My question here is simple: what strain along [001] under uniaxial stress brings the volume per atom of Al4GaAs5 (Imm2) to 22.180 Å³, give or take 0.006 Å³? To find out, I ran GFN1-xTB calculations in tblite. The settings available to me were limited to -0.5, 0, +0.5 and +1 %.

My first run, at +0.5 %, gives 22.166 Å³. So far the value was too low. It is well established that stretching a crystal usually gives it more volume, so the next setting to try was +1 %, and it gave 22.197 Å³. Here the search comes up empty. The results for +0.5 % and +1 %, two neighbouring settings, lie on either side of the target of 22.180 Å³, but both fall outside the tolerance. +0.5 % is the closer, giving 22.166 Å³, and a straight line between the two reaches the target near +0.73 %.